### Adjustment of share of Se replaced by S to reach the required density of WMoSe4 (P-6m2)

For WMoSe4 (P-6m2), the share of Se replaced by S is varied until the density equals 7.534 g/cm³ within 0.090 g/cm³. Each run is a PBE+D3(BJ) calculation in the unnamed code. Runs are available only at the following settings: 0, 25, 50, 75 and 100 %.

Run 1 at 0 %: 8.329 g/cm³.

Result of the first run, made at an extreme setting: too high. This leaves settings on one side only. 50 % is run next and gives 7.510 g/cm³. The result meets the target of 7.534 g/cm³ within tolerance. The search ends after two runs.